## Elastic constant C11 among crystals that contain arsenic

Goal: among 13 crystals that contain arsenic, find one with an elastic constant C11 of 118 GPa, within 1 GPa. Elastic constant C11 is calculated one candidate at a time with GFN1-xTB in tblite 0.8.0. Earlier calculations supply volume per atom for all candidates, listed below.

```
candidate           volume per atom (Å³)
Al5AsP4 (I-4m2)                   21.475
Ga5InSbAs5 (P3m1)                 25.007
In3AsP2 (P3m1)                    27.030
Al4As3P (P-43m)                   21.546
Ga7As5P2 (R3m)                    23.534
AlGa4InAs6 (P3m1)                 23.708
AlAs (wurtzite)                   21.690
Al3As2P (I-4m2)                   21.525
In4As3P (I-42m)                   27.664
AlGa4As5 (R3m)                    23.555
Al2Ga4SbAs5 (P3m1)                24.061
Al6As3P2N (P31m)                  19.614
Al4Ga2As5P (P3m1)                 22.276
```

Earlier results for crystals that contain arsenic show that a larger volume per atom mostly comes with a lower elastic constant C11. This guides the choice of candidate. Starting point Al4Ga2As5P, result 110 GPa. Result too low. Next candidate Al3As2P, volume per atom 21.525 Å³, smaller than before. Result 118 GPa. Al3As2P meets the target with 118 GPa, after two runs.